Looking through crystals of three elements for a given minimum direct gap

I want to find which of 12 crystals of three elements has a minimum direct gap of 2.80 eV, within 0.10 eV. I calculate the minimum direct gap one candidate at a time with LDA in CP2K 2026.2. The geometries come from an earlier relaxation with r2SCAN+D3(BJ). The candidates and their mean atomic masses, which are already known:

```
candidate,mean atomic mass (u)
B4PN3 (R-3m),14.53
Ge2H2O3 (R-3),27.90
Mo4TeSe7 (Cm),88.68
ZrBrN (Pmmn),61.71
GaB5N6 (P-62m),17.32
ZnGe2H6 (P2_1/c),24.08
MoSeS (Cm),68.99
Mo5Te2Se8 (Cm),91.11
GaInO3 (Cmc2_1),46.51
C4S3Cl4 (P-1),26.00
B2AsN (Amm2),27.64
Ga3InS4 (P3m1),56.53
```

I rely on a trend seen in earlier results for crystals of three elements: those with a higher mean atomic mass mostly have a smaller minimum direct gap.

My first calculation is for C4S3Cl4. The result is 1.58 eV.

The value falls short, so the next candidate is GaB5N6, with the lower mean atomic mass of 17.32 u. I get 3.71 eV.

The last two results define a straight line that reaches the target at a mean atomic mass of about 21.03 u. Of the candidates not yet calculated, ZnGe2H6 (24.08 u) is closest, and its result is 2.66 eV.

The search did not reach 2.80 eV. Based on what I have computed and on the rule behind the search, the mean atomic mass should be somewhere between 17.32 u and 24.08 u. None of the untested candidates lies in that range. My closest result is 2.66 eV, which I obtained for ZnGe2H6.